# Which of the crystals of two elements comes closest to a target band gap?

Calculations with G0W0@PBEsol in VASP 6.6.1, one candidate at a time, are used to find which of 8 crystals of two elements has a band gap of 1.0 eV, within 0.2 eV. The structures were not relaxed with the same method: that step was done earlier with r2SCAN+rVV10. The mean atomic mass is already known for every candidate, as listed below.

| candidate | structure | mean atomic mass (u) |
|---|---|---|
| GaN | P-6m2 | 41.9 |
| BN | P-6m2 | 12.4 |
| BN | P6_3/mmc | 12.4 |
| WS2 | R3m | 82.7 |
| Te2C | Pa-3 | 89.1 |
| WSe2 | P6_3/mmc | 113.9 |
| Te2C | Pbcn | 89.1 |
| MoTe2 | P6_3/mmc | 117.0 |

For crystals of two elements, earlier results suggest that the band gap tends to be smaller when the mean atomic mass is higher. We let this guide the search. We start with GaN. The calculation gives 2.4 eV. Since the value is too high, we look for a higher mean atomic mass. WS2, at 82.7 u, gives 1.6 eV. From a straight line through the last two results we estimate a mean atomic mass of 113.3 u. The nearest candidate left is WSe2, with 113.9 u, giving 1.3 eV. The result is above the target. The next candidate should have a higher mean atomic mass, so we take MoTe2 (117.0 u) and obtain 1.0 eV. That matches the target of 1.0 eV, and the search is complete.